## Searching among crystals with the antifluorite structure for a given elastic constant C12

The task was to find which of 9 crystals with the antifluorite structure had an elastic constant C12 of 11 GPa, within 1 GPa. The elastic constant C12 was calculated with PBE in Quantum ESPRESSO for one candidate at a time.

The table below lists the volume per atom of each candidate, taken from earlier calculations.

| candidate | volume per atom (Å³) |
|---|---|
| Cs2S | 46.104 |
| Ga2Pt | 18.132 |
| Mg2Si | 21.442 |
| K2S | 34.253 |
| Li2S | 15.477 |
| Li2Te | 22.918 |
| Li2Se | 18.001 |
| Sr2Si | 37.080 |
| Rb2S | 39.574 |

Earlier results for crystals with the antifluorite structure showed that those with a larger volume per atom mostly had a lower elastic constant C12, and this was used to guide the choice of candidates.

The first candidate was Rb2S, with a calculated elastic constant C12 of 9 GPa.

To bring the value up, a candidate with a smaller volume per atom was needed. The choice was Sr2Si, at 37.080 Å³, and its result was 11 GPa.

Since this was close enough to 11 GPa, this crystal was the one looked for and the search ended after two runs.